### Finding the share of Al replaced by Ga that gives AlCdBiTe (R3m) its target longitudinal speed of sound

The question for AlCdBiTe (R3m) is at which share of Al replaced by Ga its longitudinal speed of sound reaches 3.20 km/s, within 0.01 km/s. We answer it with PBEsol calculations in the unnamed code. We can run the calculations at 0, 33.3, 66.7 and 100 % and at no other settings.

Our first run is at 0 %. It comes out at 3.32 km/s. Run one was already at the end of the range, and the value was too high. That leaves one direction to go, so the next run used 66.7 %. Result: 3.20 km/s. That result is within the tolerance, which wraps up the search after two runs.